Here the question is which of 10 crystals of space group Pm gives a shear modulus of 93.9 GPa. A deviation of 2.0 GPa is allowed. The shear modulus is calculated candidate by candidate, using SevenNet-l3i5 in SevenNet 0.13.0.

Each candidate's volume per atom comes from an earlier calculation. The table gathers these values.

```
candidate    volume per atom (Å³)
Ni3PtGe4                    14.46
Ni6Ru2Si3Ge                 11.99
Ni3PdSi2Ge2                 13.66
Ga3AlN4                     11.45
SiGe2Sn3N8                  14.35
Sc2AlIn3N6                  11.89
ZnCdCu2O4                   13.13
NbCo3Ru3Mo                  13.34
LaLuY2O6                    14.33
PtRuSiGe                    15.18
```

Earlier results cover crystals of space group Pm. In them, the shear modulus is mostly lower where the volume per atom is larger. This helps decide which candidate to try. The first candidate is PtRuSiGe. Its shear modulus comes out at 41.9 GPa. That is too low. So the next crystal should have a smaller volume per atom. The choice is Sc2AlIn3N6, with a volume per atom of 11.89 Å³. It gives 77.8 GPa. Too low. The next candidate needs a smaller volume per atom. That is Ga3AlN4, at 11.45 Å³. Its result is 98.8 GPa. The search ends here without a match. The results so far and the guiding rule place the wanted volume per atom between 11.45 Å³ and 11.89 Å³. No untried candidate falls in that range. The closest result came from Ga3AlN4, with 98.8 GPa.